KHf2BiO6 (Amm2): volume per atom against pressure

Target: volume per atom of KHf2BiO6 (Amm2) at 13.210 Å³ ± 0.050 Å³. Variable: pressure. Method r2SCAN, program VASP 6.6.1. Runs are available only at 0, 5, 10 and 15 GPa.

First run at 0 GPa gives 13.996 Å³. The result is too high, and pressure lowers the volume per atom. That points to 5 GPa, which was run next and gives 13.578 Å³. From a linear fit to the last two runs, target near 9.4 GPa. Closest setting 10 GPa gives 13.218 Å³. The result is close enough to 13.210 Å³. Search ends.